At which biaxial strain in the (001) plane does WMoSe2S2 (Pm) reach a band gap of 0.703 eV, within 0.030 eV? We answer that by running r2SCAN+D3(BJ) calculations in VASP 6.6.1. Keep in mind that the choices are 0, +1, +2 and +3 %. We can't do a run at any other setting.

First try: +2 %, which gives 0.535 eV. We're under the target. To see which way things go, we try 0 %, and that gives 0.876 eV. The linear estimate from the last two runs puts the target at about +1.0 %. At +1 %, the nearest option, we get 0.708 eV. This result meets the target within the tolerance, and with three runs made, we're finished.